For Al3B2As3P2 (R3m), we seek the biaxial strain in the (11-20) plane at which the band gap equals 0.443 eV within 0.020 eV, using AM05 calculations in SIESTA 5.4.2. All geometries had been relaxed with PBE prior to the calculations reported here. For reference, the available settings are -3, -2, -1 and 0 %, and no others.

The first run, at −1 %, gives 0.575 eV. With the value too high and only one point so far, we add a run at 0 %, which gives 0.670 eV. A linear estimate from the last two runs puts the target near −2.4 %. The closest setting that can be used is −2 %, and it gives 0.436 eV. This lies within the tolerance, so the search ends after three runs.